We wish to know the biaxial strain in the (110) plane at which the mean nearest-neighbour distance of Ge (Ia-3) comes to 2.4353 Å, give or take 0.0020 Å. Calculations with r2SCAN, carried out in GPAW 26.7.0, will settle the question. The settings at which a run can be made are -1.5, 0, +1.5 and +3 %, and none besides.

A first calculation at 0 % yields 2.4306 Å. As the current value is too low and stretching a crystal usually moves its atoms apart, the search moves to +1.5 %. This gives 2.4394 Å. The search therefore ends without a setting that satisfies the tolerance. Settings 0 % and +1.5 % are neighbours and their results bracket 2.4353 Å, yet both miss it by too much. The best we can offer is +1.5 %, with 2.4394 Å, and a linear estimate puts the target at about +0.8 %.